This section looks for the biaxial strain in the (110) plane at which the volume per atom of BaCu2O2 (I4_1/amd) is 16.451 Å³, within 0.030 Å³. All runs use PET-OMAD-S in UPET 0.3.1. Calculations can be carried out only at the following settings: -3, -1.5, 0, +1.5 and +3 %.

A first run at 0 % yields 16.148 Å³.

Physically, stretching a crystal usually gives it more volume. The value so far being too low, the next run uses +1.5 % and produces 16.304 Å³.

From a linear estimate through the last two runs, the target lies near +2.9 %. The run at +3 %, the closest available, gives 16.466 Å³.

After three runs, the search ends at +3 %, where the result of 16.466 Å³ meets the target of 16.451 Å³.